Finding the pressure that gives Cd3Br4F2 (I4/mmm) a desired mean nearest-neighbour distance

At which pressure does the mean nearest-neighbour distance of Cd3Br4F2 (I4/mmm) come to 2.451 Å, within 0.002 Å? We settle this by calculations with PBE in CP2K 2026.2. Calculations are available only at the following settings: 0, 1.5, 3 and 4.5 GPa.

We begin at 3 GPa and obtain 2.426 Å. With the result too low, we can rely on a simple physical fact: pressure usually brings the atoms closer together. The setting that this suggests next is 0 GPa, and it gives 2.451 Å. This is within the tolerance, so the search ends here after two runs.